## Finding the share of In replaced by Mn that gives InN (wurtzite) a chosen lattice parameter a

Our target is a lattice parameter a of 3.5126 Å for InN (wurtzite), with a tolerance of 0.0020 Å. The setting we vary is the share of In replaced by Mn, and each run uses PBEsol in the unnamed plane-wave code. Calculations are available only at the following settings: 0, 4.17, 6.25 and 12.5 %.

Our first setting is 0 %. The result is 3.5369 Å. With the first result too high and the first setting already at the edge of the range, there is only one direction left to search. Running 6.25 % next gives 3.5135 Å. The result is within the tolerance, which ends the search.